## Finding the biaxial strain in the (001) plane that gives KTaO3 (cubic perovskite) a target density

The question addressed here is what biaxial strain in the (001) plane gives KTaO3 (cubic perovskite) a density of 7.03 g/cm³, to within 0.02 g/cm³. Each step is a calculation with SevenNet-l3i5, carried out in SevenNet. The available settings are limited to -2, -1, 0, +1 and +2 %.

At 0 %, the starting point, the result is 6.80 g/cm³. The current value is too low, and stretching a crystal usually lowers its density. The search therefore continued with -2 %, which produced 7.03 g/cm³. That lies close enough to 7.03 g/cm³, and the search stops after two runs.